**A search among crystals that contain germanium for a given bulk modulus**

A bulk modulus of 215.39 GPa, within 6.00 GPa, is sought among 11 crystals that contain germanium, calculating the candidates one by one with PET-OMat-S in UPET 0.3.1.

Earlier calculations supply the volume per atom of the candidates, which the table below collects.

| candidate | structure | volume per atom (Å³) |
|---|---|---|
| Fe6GeAs | R-3m | 11.60 |
| LiFe6Si3Ge | R3m | 12.06 |
| ZrTi3Si4Ge4 | C222 | 15.81 |
| Mn3Fe6Si2Ge | Immm | 11.07 |
| GeO2 | Pbcn | 9.55 |
| Cu3Ag3GeSn | Pmm2 | 16.33 |
| Ru6SiGe | P4/mmm | 13.88 |
| Hf2Ge2PI | P4mm | 20.08 |
| Li3Co4Ni2Ge3 | Imm2 | 11.10 |
| Mo2SiGe3 | Amm2 | 14.90 |
| FeCoRuGe | F-43m | 12.76 |

The choice is guided by earlier results for crystals that contain germanium, in which the bulk modulus is mostly lower where the volume per atom is larger.

Starting with Li3Co4Ni2Ge3, the result is 145.66 GPa. Since the result is too low, GeO2 is taken next, with its smaller volume per atom of 9.55 Å³. It gives 214.34 GPa. With this value inside the tolerance, the search is complete after two runs.